## Share of P replaced by As as a control of the lattice parameter c in CaAgP (P-62m)

At which share of P replaced by As does the lattice parameter c of CaAgP (P-62m) come to 4.2321 Å, within 0.0050 Å? We answer this with PBEsol calculations in Quantum ESPRESSO. Calculations are available only at 0, 33.3, 66.7, 83.3 and 100 %.

At 33.3 %, the first calculation yields 4.1746 Å. With the value too low and only one point available, the direction is unclear. A second run at 83.3 % gives 4.2326 Å. With this, the search for 4.2321 Å is complete after two runs.